Runs with PBEsol in the unnamed plane-wave code are used to pin down the pressure at which the density of VB2 (P6/mmm) equals 5.49 g/cm³, to within 0.01 g/cm³. Runs can only be done at 0, 5, 10 and 15 GPa. Nothing in between is available.

We begin at 5 GPa, which gives 5.33 g/cm³. Because pressure raises the density, and the current value is too low, 10 GPa is the setting to try next. It gives 5.41 g/cm³. A straight line through the last two runs reaches the target at about 15.0 GPa. The nearest setting available is 15 GPa, which gives 5.49 g/cm³. Inside the tolerance, so no further runs are needed. Three runs in all.